Finding a crystal with a set band gap among crystals of space group C2

To find which of 15 crystals of space group C2 reaches a band gap of 2.262 eV within 0.200 eV, we ran LDA calculations in CP2K 2026.2, one candidate at a time. Values of mean nearest-neighbour distance for all candidates were available from earlier calculations:

| candidate | mean nearest-neighbour distance (Å) |
|---|---|
| V2ZnCdO7 | 1.7732 |
| Al2Ag2Se3S | 2.3546 |
| CO2 | 1.3778 |
| MgZn2CdO4 | 1.9643 |
| CaMg5N4 | 2.1056 |
| Sn2Pb3Te3SeS | 2.9802 |
| Mg3ZnSe2S2 | 2.3959 |
| Sc3Ga2InN6 | 2.1525 |
| Cd2Sn2AsP3 | 2.5141 |
| Ca3Mg3N4 | 2.1605 |
| TiO2 | 1.7954 |
| Ge2CO6 | 1.5296 |
| SnSiO4 | 1.6807 |
| CsRbLa2Si8 | 2.6460 |
| SbAsTe2Se | 2.6130 |

Earlier results had shown that, for crystals of space group C2, the mean nearest-neighbour distance and band gap mostly move in opposite directions, a larger mean nearest-neighbour distance going with a smaller band gap. This informed the choice.

We started with Sn2Pb3Te3SeS, which gave 0.000 eV. Since the result was too low, we chose Cd2Sn2AsP3, with a smaller mean nearest-neighbour distance (2.5141 Å). Its result was 0.266 eV. The value was below the target. We moved to a smaller mean nearest-neighbour distance and took CaMg5N4 (2.1056 Å), which gave 1.139 eV. From a linear estimate through the last two results, the target lay near a mean nearest-neighbour distance of 1.5801 Å. Of the candidates left, Ge2CO6 came closest with 1.5296 Å. It gave 4.104 eV. Following a straight line through the last two points, we aimed for a mean nearest-neighbour distance of about 1.8874 Å. The nearest remaining crystal, MgZn2CdO4 at 1.9643 Å, gave 0.797 eV. A straight line through the last two results put the target at a mean nearest-neighbour distance of about 1.7717 Å. The nearest remaining candidate was V2ZnCdO7 (1.7732 Å), which gave 2.271 eV. It was within the tolerance, so this crystal was the one sought and the search stopped.